Locating the thickness of a film with (001) faces that sets the surface energy of BeO (P4_2/mnm)

The question was at which thickness of a film with (001) faces the surface energy of BeO (P4_2/mnm) comes to 1.999 J/m², within 0.004 J/m². We answered it with PBEsol calculations in VASP. The calculations are limited to 4, 6.7, 9.4 and 12.1 Å.

A first calculation at 9.4 Å yielded 1.914 J/m². The value was too low, but one run cannot show the direction. We therefore ran a second calculation at 6.7 Å and obtained 1.919 J/m². The last change moved toward the target but fell short. A run further on, at 4 Å, gave 1.999 J/m². This lies within the tolerance of the target value. No further runs are needed.